The aim is to find the biaxial strain in the (100) plane at which Ni2B (I4/mcm) has an in-plane stress of −8.2 GPa, to within 0.7 GPa. I use PBE in VASP. Available settings: -2, -1, +1 and +2 %. Calculations at other settings are not possible.

I start at +2 % and obtain 7.1 GPa. So far the result is too high. Because more stretching needs more tensile stress, the next run used −1 %. It gives −3.8 GPa. Fitting a straight line to the last two runs, I expect the target near −2.2 %. The run at −2 %, the nearest option, gives −7.8 GPa. This result lies within the tolerance of the target, and I stop after three runs.